# Finding a crystal with a given ionisation energy among films with (100) faces

The aim is to find, among 15 films with (100) faces, one with an ionisation energy of 5.766 eV, within a tolerance of 0.100 eV. The calculations use PBE+D3(BJ) in GPAW and are done one candidate at a time. All crystal structures were first relaxed with PBE, and the calculations were then done on those structures.

We already have the band gap of every candidate from earlier calculations. These values are:

```
candidate,crystal structure,film,band gap (eV)
MgZn2SeS2(100),I-4m2,6.0 Å,2.2
SnO2(100),rutile,9.7 Å,1.3
MgH2(100),rutile,13.5 Å,3.3
Li2AgSb(100),Cmcm,4.0 Å,0.2
Ga3In2P5(100),Imm2,6.0 Å,0.7
Al3AsN2(100),Imm2,4.9 Å,0.9
BaCdSbF(100),P4/nmm,7.0 Å,0.5
LiBeP(100),P4/nmm,3.6 Å,1.8
Ga2SbP(100),Pmn2_1,4.1 Å,1.6
AlGa2Sb2As(100),Imm2,8.6 Å,0.5
AlGaO3(100),C2/m,17.7 Å,3.0
Al2O3(100),C2/m,5.8 Å,4.2
NaBiS2(100),Fdd2,10.2 Å,1.0
ZnSiN2(100),Pna2_1,7.9 Å,2.0
BAsO4(100),I-4,4.6 Å,2.8
```

The choice is guided by what earlier results show for films with (100) faces: where the band gap is larger, the ionisation energy is mostly higher as well.

1. Starting with Al2O3(100), we obtain 6.974 eV.
2. The result lies above the target, so the search moves to a smaller band gap. MgH2(100), at 3.3 eV, gives 6.012 eV.
3. Drawing a straight line through the last two results, we expect the target near a band gap of 3.1 eV. AlGaO3(100), with 3.0 eV, is the nearest remaining candidate and gives 6.842 eV.
4. AlGaO3(100) moves the result away from the target, against what its band gap would suggest. The search continues with this in mind. Since the result exceeds the target, the next choice is ZnSiN2(100), whose band gap of 2.0 eV is smaller. It yields 5.559 eV.
5. From a linear estimate based on the last two results, the target should lie at a band gap of roughly 2.2 eV. We take MgZn2SeS2(100), whose band gap of 2.2 eV is nearest, and get 5.795 eV.

So this is the crystal that was looked for, and no further candidates need to be checked.